Which of 14 gallium-doped crystals that contain aluminium has a change in volume per atom of -0.20 %, within 0.04 %? The change in volume per atom is computed one candidate at a time with PET-OMAD-S in UPET.

Previous calculations provide the distance to the site's neighbours for each candidate, listed below.

| candidate | crystal structure | defect | mean distance to neighbours (Å) |
|---|---|---|---|
| Al2In4PN5 | Cm | Ga-doped, cell of 24 atoms | 2.0171 |
| MgAlAu2 | P6_3/mmc | Ga-doped, cell of 32 atoms | 2.6511 |
| AlIr | CsCl type | Ga-doped, cell of 32 atoms | 2.5970 |
| Al2Cu | P-3m1 | Ga-doped, +2% biaxial strain in the (0001) plane, cell of 27 atoms | 2.7831 |
| ScAlN2 | R-3m | Ga-doped, cell of 28 atoms | 2.1308 |
| ZrAl3 | I4/mmm | Ga-doped, cell of 36 atoms | 2.9109 |
| AlMoGe | P3_212 | Ga-doped, cell of 27 atoms | 2.7069 |
| Al12W | Im-3 | Ga-doped, cell of 26 atoms | 2.8192 |
| AlAgO2 | Pna2_1 | Ga-doped, cell of 32 atoms | 1.8438 |
| AlMo3 | Pm-3n | Ga-doped, cell of 32 atoms | 2.7496 |
| AlRe3 | Cmcm | Ga-doped, cell of 24 atoms | 2.6791 |
| Ti4AlAsC2 | P-6m2 | Ga-doped, cell of 32 atoms | 2.9693 |
| TiAl3 | Cu3Au type | Ga-doped, cell of 64 atoms | 2.7910 |
| AlP | zinc blende | Ga-doped, cell of 32 atoms | 2.3616 |

Going by past results for gallium-doped crystals that contain aluminium, those with a larger distance to the site's neighbours mostly show a smaller change in volume per atom, and the candidate is chosen accordingly.

The first candidate is Ga-doped TiAl3, with a change in volume per atom of -0.08 %.

Above the target. A larger distance to the site's neighbours is tried with Ga-doped Ti4AlAsC2 (2.9693 Å), which gives -0.25 %.

Joining the last two results by a straight line, the target falls at a distance to the site's neighbours of about 2.9169 Å. Next is Ga-doped ZrAl3, at 2.9109 Å: -0.19 %.

That is the one, so no further candidates need to be checked.